The aim was to identify, among 12 crystals that contain nitrogen, a crystal whose minimum direct gap is 2.95 eV to within 0.10 eV, with each candidate calculated in turn by PBEsol in SIESTA. All calculations were carried out on structures that had been relaxed beforehand using PBE.

The table below gives the known mean atomic mass for all candidates.

```
candidate  structure  mean atomic mass (u)
Al5InN6           R3                    28
YIn3N4          R-3m                    61
Al5GaN6           R3                    24
Si2GeN4           Cc                    26
Ga3In4BN8         Pm                    49
Ga5InN6         P3m1                    46
GeSn5N8          I-4                    56
Si3C3N8           R3                    17
AlIn3N4           Pm                    53
MgZrN2          R-3m                    36
BN          wurtzite                    12
Sc2AlInN4       C2/m                    36
```

In earlier results for crystals that contain nitrogen, crystals with a higher mean atomic mass mostly had a smaller minimum direct gap, which guides the selection here.

Calculated first, GeSn5N8 has a minimum direct gap of 0.30 eV.

Being too low, this led us to a candidate with a lower mean atomic mass, namely MgZrN2 (36 u), for which the calculation gives 2.03 eV.

The value lies below the target, and the next candidate, Al5InN6, has a lower mean atomic mass of 28 u. It yields 2.90 eV.

Since this lies within the tolerance, this crystal is the one that was looked for, and three runs were needed in all.